**Adjusting the pressure to bring Cr2HF (P-4m2) to a target lattice parameter a**

The task is to find the pressure for which the lattice parameter a of Cr2HF (P-4m2) equals 2.70 Å, allowing 0.01 Å. Runs are done with PBE in VASP 6.6.1. Only 0, 1.5, 3 and 6 GPa can be run, and nothing else is available.

Run 1, at 6 GPa, gives 2.67 Å. 1.5 GPa next, because the value is too low and pressure usually shortens the lattice parameters. Result: 2.82 Å.

Between 1.5 GPa and 6 GPa the target must be crossed, so 3 GPa next. Result: 2.70 Å. Inside the tolerance, so search finished. Total: three runs.